Which of these 10 crystals of space group R-3m that contain antimony has a lattice parameter a of 4.2925 Å, within 0.0300 Å? To find out, I calculate the lattice parameter a for one candidate at a time with LDA in VASP. For every candidate the mean atomic mass is already available, as shown in the following table.

```
candidate,mean atomic mass (u)
GaAlSb2,85.06
Sb2Se3,96.09
SnSb2Te4,124.66
Mn2Co4GeSb,67.50
NaSbF4,36.79
Al2SbP,51.67
Ga2SbP,73.05
Sb,121.76
In2SbP,95.59
MgZrSb2,89.76
```

The choice was guided by earlier results for crystals of space group R-3m that contain antimony, where those with a higher mean atomic mass mostly had a larger lattice parameter a. The first calculation, for Al2SbP, gave 3.6574 Å. The value is too low, so the next choice was SnSb2Te4, whose mean atomic mass is higher at 124.66 u. It came out at 4.3020 Å. Since that is close enough to 4.2925 Å, this crystal is the one the search was meant to find, and the search ends after two runs.